The task is to find, among 11 crystals of space group R3, a crystal whose effective hole mass is 2.18 mₑ, with a tolerance of 0.09 mₑ. Each candidate is calculated in turn using PBEsol in GPAW 26.7.0. Before these calculations, the structures were relaxed with PBE. Earlier calculations give the minimum direct gap for every candidate, as set out in the following table.

```
candidate   minimum direct gap (eV)
NaLiTaNbO6                    3.190
GaIn2BiSe6                    0.892
TaNbAg2O6                     2.009
InB2P3                        0.664
Li2TaNbS6                     0.826
Ta2PbO6                       2.967
ScAl2BiO6                     2.976
NaLiNbVS6                     0.739
NaLiNb2O6                     3.215
Nb2PbO6                       2.534
ScGa3O6                       3.095
```

Earlier results for crystals of space group R3 show that those with a larger minimum direct gap mostly have a larger effective hole mass. This guides the choice of the next candidate. We start with InB2P3. Its effective hole mass is 0.34 mₑ. That is too low, so the next candidate is a crystal with a larger minimum direct gap: Ta2PbO6, whose minimum direct gap is 2.967 eV. It gives 2.38 mₑ. From the last two results, a straight line suggests a minimum direct gap of about 2.741 eV. The remaining candidate closest to this is Nb2PbO6 (2.534 eV), giving 2.16 mₑ. Since this agrees with 2.18 mₑ, the crystal sought has been found, after three runs.